Among 12 crystals of space group P-3m1, one with a density of 9.46 g/cm³, within 0.30 g/cm³, is sought. Candidates are calculated one at a time with r2SCAN in the unnamed code. For all candidates, the mean atomic mass is known in advance:

| candidate | mean atomic mass (u) |
|---|---|
| CoCu2Pd3Sn6 | 101.46 |
| Lu3Sb2S | 133.41 |
| HfSnO4 | 60.20 |
| WMoC2 | 75.95 |
| LaAl2As2 | 68.54 |
| Au5PdSn6 | 150.29 |
| Mg3ZrSn2O9 | 36.37 |
| CaCu2Se2 | 65.02 |
| La2Al3BiO9 | 47.45 |
| TiAl2Ru3 | 67.51 |
| Cs2V2I3Br3 | 98.81 |
| Co2IrSi6 | 53.18 |

The choice is guided by earlier results for crystals of space group P-3m1, in which the density is mostly higher where the mean atomic mass is higher.

First, Mg3ZrSn2O9 is calculated, giving 4.52 g/cm³.

The result is too low, which points to a higher mean atomic mass. The next candidate is therefore CoCu2Pd3Sn6, with a mean atomic mass of 101.46 u, and it gives 8.86 g/cm³.

Since the result is too low, Lu3Sb2S is taken next, with its higher mean atomic mass of 133.41 u. It gives 8.87 g/cm³.

This result is too low, so a crystal with a higher mean atomic mass is taken next: Au5PdSn6, with a mean atomic mass of 150.29 u. It gives 11.14 g/cm³.

The search ends here. Its guiding rule and the values found so far require a mean atomic mass between 133.41 u and 150.29 u, a range that none of the untried candidates occupies. The closest value, 8.87 g/cm³, was found for Lu3Sb2S.